Here is our question. At which biaxial strain in the (001) plane does the mean nearest-neighbour distance of WMo3Te5Se3 (Pm) reach 2.655 Å, within 0.002 Å? We answer it with PBE+D3(BJ) calculations in VASP. Keep in mind that only a few settings are available. They are -3, -1.5, 0, +1.5 and +3 %.

The first run is at 0 %. It gives 2.651 Å. The current value is too low. Here the physics helps, since stretching a crystal usually moves its atoms apart. The next setting is therefore +1.5 %. It gives 2.660 Å. Between 0 % and +1.5 % there are no more settings to try. The target of 2.655 Å sits between their two results. Both results fall outside the tolerance. We report 0 % as the closest, with 2.651 Å. A straight line through both results meets the target near +0.7 %.